The target is a substitution energy of 3.70 eV, within 0.40 eV. The candidates are 10 point defects in crystals that contain nitrogen. One candidate at a time is calculated with PBEsol in the unnamed plane-wave code. Earlier calculations provide the change in volume per atom for all candidates. The table gives them.

| candidate | crystal structure | defect | change in volume (%) |
|---|---|---|---|
| GaAl3N4 | Pm | Cd-doped, cell of 32 atoms | 2.7 |
| WMoN2 | P-3m1 | V-doped, cell of 36 atoms | −0.8 |
| CdCN2 | R-3m | Ge-doped, cell of 64 atoms | 1.5 |
| Nb4N5 | I4/m | O-doped, cell of 36 atoms | 0.2 |
| Sc2InN3 | P-3m1 | Sn-doped, cell of 48 atoms | −0.2 |
| HfTi4N4 | I4/m | Pb-doped, cell of 36 atoms | 2.7 |
| CN | Pnnm | As-doped, cell of 32 atoms | 8.2 |
| Zr3NbC2N2 | R-3m | Ta-doped, cell of 32 atoms | −0.1 |
| MoN | P6_3mc | In-doped, cell of 32 atoms | 1.8 |
| Ge3Sn3N8 | C2 | Sb-doped, cell of 28 atoms | 3.6 |

The choice of candidate follows a rule for point defects in crystals that contain nitrogen. In earlier results, a larger change in volume per atom mostly came with a higher substitution energy. First, Sn-doped Sc2InN3 is calculated. It gives 0.22 eV. The target is higher. Hence Cd-doped GaAl3N4 is tried, whose change in volume per atom is larger at 2.7 %. Its value is 5.80 eV. The linear estimate from the last two results is a change in volume per atom of roughly 1.6 %. Ge-doped CdCN2, with 1.5 %, is the closest of those left, and its result is 2.91 eV. The last two results, joined by a straight line, suggest a change in volume per atom of about 1.8 %. Among those left, In-doped MoN (1.8 %) is closest, and it gives 3.95 eV. With this result the search is complete after four runs. This crystal is the answer.